The task is to find the biaxial strain in the (0001) plane at which Zn4TeSe2S (P3m1) has a mean nearest-neighbour distance of 2.4466 Å, to within 0.0008 Å. Calculations with r2SCAN, run in VASP, are used for this. The admissible settings are 0, +0.8, +1.6 and +2.4 %, and no values between them are computed.

At 0 %, the starting point, the result is 2.4353 Å. The value so far is too low. Since stretching a crystal usually moves its atoms apart, the next setting is +1.6 %, which gives 2.4470 Å. This agrees with the target of 2.4466 Å to within the tolerance, which ends the search after two runs.